Lattice parameter a of Zn6SeS5 (P-4m2) as a function of share of S replaced by Te

For Zn6SeS5 (P-4m2), the share of S replaced by Te that gives a lattice parameter a of 4.2613 Å within 0.0200 Å is determined with PET-OMAD-S, using UPET 0.3.1. Runs are restricted to 0, 40, 60, 80 and 100 %.

The initial calculation is performed at 40 % and yields 4.0017 Å.

The value falls short of the target. Since the direction is not known from a single run, a second run is made at 80 %, giving 4.1630 Å.

Since the target was approached but not reached, the next run is made further on, at 100 %, giving 4.2480 Å.

This is within the tolerance, and the search ends after three runs.

All runs described above are listed below in the order in which they were made.

```
share replaced (%)   a (Å)
40                  4.0017
80                  4.1630
100                 4.2480
```